**Biaxial strain in the (001) plane needed for a chosen volume per atom in CuPb2H4Cl2O4 (P4mm)**

We looked for the biaxial strain in the (001) plane at which the volume per atom of CuPb2H4Cl2O4 (P4mm) comes to 14.627 Å³, allowing a tolerance of 0.030 Å³. Each run used PBEsol in VASP. Bear in mind that we can only look at -2, -1, 0, +1 and +2 %, since those are the settings for which runs can be done here.

The first run, at 0 %, gives 14.252 Å³. The value so far is too low. Since stretching a crystal usually gives it more volume, the next setting to try is +1 %, which gives 14.428 Å³. A straight-line estimate through the last two runs lands at about +2.1 %. Since +2 % is the nearest available setting, that was run next, giving 14.611 Å³. That meets the target within the tolerance, which ends the search after three runs.